**Strain along [100] under uniaxial stress as a handle on the minimum direct gap of HfGeSn2O8 (Cmm2)**

The goal is to find the strain along [100] under uniaxial stress at which the minimum direct gap for HfGeSn2O8 (Cmm2) comes to 2.21 eV, within 0.02 eV. I ran LDA calculations in VASP 6.6.1 at several settings. We can only run at -3, -1.5, 0, +1.5 and +3 %, which means the closest match among those is the best we can report.

The first run, at 0 %, gives 2.00 eV. The value is below the target, but a single run doesn't show the direction. A second run at -1.5 % gives 2.11 eV. From the last two runs, a linear estimate gives about -2.9 %. The next run is at -3 %, the closest setting available, and it gives 2.22 eV. That's within the tolerance, so the search is done.